# Setting the mean nearest-neighbour distance of NbWO4 (Cmmm) by adjusting the strain along [100] under uniaxial stress

At what strain along [100] under uniaxial stress does NbWO4 (Cmmm) reach a mean nearest-neighbour distance of 1.985 Å, to within 0.001 Å? Calculations with r2SCAN in the unnamed plane-wave code answer this. We can run calculations at -2.4, -1.6, -0.8 and 0 % and at no other settings.

We start at 0 %, which gives 1.989 Å. So far the result is too high, and we know that stretching a crystal usually moves its atoms apart. That points to -0.8 % as the next setting. It gives 1.985 Å. This meets the target of 1.985 Å within the tolerance, so no further runs are needed.